At which pressure does the minimum optical phonon frequency of SrF2 (fluorite) equal 276 cm⁻¹, within 3 cm⁻¹? The question is answered by LDA calculations in GPAW 26.7.0. The setting can take only the values 0, 3, 6 and 12 GPa, and no others are available for calculation.

Starting at 0 GPa, the calculation gives 239 cm⁻¹. The value from the first run was too low, and that run already used an extreme setting. So the search can only go one way. 6 GPa comes next and gives 275 cm⁻¹. As this is within the tolerance of the target value, no further runs were made. The search required two runs.